One of 11 crystals of three elements is to be found whose effective hole mass is 0.57 mₑ, to within 0.06 mₑ. PBEsol calculations in GPAW treat one candidate at a time. Table: minimum direct gap for each candidate, from earlier calculations.

```
candidate         minimum direct gap (eV)
CsPt2Te3 (R-3m)                       0.6
TiGe3O6 (P4/mmm)                      1.9
BSbO4 (I4_1/amd)                      1.7
Zr5SiN8 (F-43m)                       0.9
VCu3Se4 (P-43m)                       1.2
KNaI2 (R-3m)                          3.7
Si6Ge7Sn (R3)                         1.2
Cd3Te2S (I-4m2)                       0.5
HfSi7C8 (P3m1)                        1.2
CaMnO3 (R-3)                          1.7
SrCaO4 (I422)                         3.1
```

Earlier results for crystals of three elements show that those with a larger minimum direct gap mostly have a larger effective hole mass. This guides the choice. Starting with SrCaO4, the calculation gives 1.14 mₑ. Since the value is too high, the next candidate has a smaller minimum direct gap: TiGe3O6, with 1.9 eV. Result: 1.42 mₑ. TiGe3O6 does not follow the guide, as its result moved away from the target. So more than minimum direct gap matters, and the search continues. Since the value is too high, the next candidate has a smaller minimum direct gap: Zr5SiN8, with 0.9 eV. Result: 0.71 mₑ. A straight line through the last two results puts the target at a minimum direct gap of about 0.7 eV. Of those left, CsPt2Te3 (0.6 eV) is nearest and gives 0.61 mₑ. This is the crystal sought, and the search stops here after four runs.